The question is which of 11 tellurium-doped crystals has a maximum gap near the Fermi level of 2.93 eV within 0.10 eV. To answer it, we calculate the maximum gap near the Fermi level with PBE in Quantum ESPRESSO, taking the candidates one by one.

The table below gives the distance to the site's neighbours of every candidate, taken from earlier calculations.

\begin{tabular}{lrrr}
\hline
candidate & crystal structure & defect & mean distance to neighbours (Å) \\
\hline
AlAs & zinc blende & Te-doped, cell of 32 atoms & 2.7405 \\
Cd4Se3S & P-43m & Te-doped, cell of 32 atoms & 2.8356 \\
NaBr & rock salt & Te-doped, cell of 32 atoms & 3.1457 \\
BaCa2AsP & P4mm & Te-doped, cell of 30 atoms & 3.1069 \\
RbI & rock salt & Te-doped, cell of 32 atoms & 3.7711 \\
AlP & wurtzite & Te-doped, cell of 36 atoms & 2.6806 \\
BaClF & P4/nmm & Te-doped, cell of 24 atoms & 3.4399 \\
Cd6Se5S & Cm & Te-doped, cell of 36 atoms & 2.8245 \\
GaP & zinc blende & Te-doped, cell of 32 atoms & 2.6921 \\
Al2GaBP4 & Pm & Te-doped, cell of 32 atoms & 2.3153 \\
Al2SbAs & R3m & Te-doped, cell of 28 atoms & 2.7365 \\
\hline
\end{tabular}

Among tellurium-doped crystals, a larger distance to the site's neighbours has mostly gone together with a larger maximum gap near the Fermi level in earlier results. We use this trend to decide which candidate to try next.

The search opens with Te-doped AlAs, whose calculated maximum gap near the Fermi level is 1.23 eV. Since the value is too low, the search turns to a larger distance to the site's neighbours, choosing Te-doped NaBr (3.1457 Å). It gives 2.87 eV. That falls within the tolerance, so the search ends here with this crystal after two runs.